## Target formation energy search across crystals of four elements

We go through 12 crystals of four elements one at a time, computing the formation energy with PBEsol in VASP, until one lands within 0.10 eV/atom of -1.79 eV/atom.

Earlier calculations give the volume per atom for each candidate, listed in the table below.

| candidate | structure | volume per atom (Å³) |
|---|---|---|
| Sr2AlBiO6 | P4/mmm | 12.9 |
| HfNbRu2Mo4 | P4/mmm | 15.5 |
| Zr2HfMoN4 | C2/m | 11.2 |
| NaLiTi2O4 | C2/m | 9.7 |
| YFeNi3Pt | P-6m2 | 14.3 |
| Al3B2As2P3 | R3m | 17.7 |
| Rb2MgZnH6 | Fm-3m | 12.6 |
| NaLaZr2O6 | P4/mmm | 13.8 |
| Hf2NbAlO8 | I-4 | 10.3 |
| Mg2SnH2O5 | Imm2 | 13.9 |
| MgZnW2O8 | P2 | 11.0 |
| ZrHf2NbSi4 | Pmmm | 16.7 |

Earlier results for crystals of four elements show that those with a larger volume per atom mostly have a higher formation energy. This guides the choice of candidates.

First candidate: NaLaZr2O6. Its formation energy comes out at -3.25 eV/atom. Below target, so a larger volume per atom is next: ZrHf2NbSi4 (16.7 Å³) gives -0.53 eV/atom. Linear estimate: a volume per atom of about 15.4 Å³. Nearest remaining candidate: HfNbRu2Mo4 (15.5 Å³). Result: 0.07 eV/atom. HfNbRu2Mo4 breaks the expected trend and moves the value away from the target. We note that the volume per atom is not everything and continue. We need a lower value and turn to Mg2SnH2O5, with a smaller volume per atom of 13.9 Å³. It returns -1.84 eV/atom. The result meets the target of -1.79 eV/atom, so this crystal is the answer.